Target: an effective hole mass of 1.82 mₑ, within 0.04 mₑ. Candidates: 12 crystals that contain nitrogen. Method: mBJ in VASP, one calculation per candidate. The structures used here had been relaxed beforehand with a different method, r2SCAN.

From previous calculations, the minimum direct gap of every candidate is known. The table lists them.

```
candidate,structure,minimum direct gap (eV)
Y3Sc4N7,C2/m,1.566
HfSi5N8,R-3m,3.147
Mg3Zn3In4N8,C2,0.937
Sc3AlGaN5,I4mm,1.340
ScGa2In3N6,C2/m,2.582
LuScIn2N4,P2/m,2.982
Sc3Al2GaN6,Pmm2,1.913
Sc3AlIn3N7,Cm,2.214
Mg3ZnSi2Ge2N8,P1,4.477
CaMgNCl,I-4m2,2.702
Ga5InN6,R3,2.514
ScAl3In4N8,Pm,1.975
```

The choice is guided by a trend seen earlier for crystals that contain nitrogen: those with a larger minimum direct gap tend to have a larger effective hole mass.

1. Candidate one is ScGa2In3N6, and it gives 0.69 mₑ.
2. The result is below the target. Moving to a larger minimum direct gap, we try Mg3ZnSi2Ge2N8 (4.477 eV), which gives 1.84 mₑ.

This is the crystal we were looking for, found after two runs.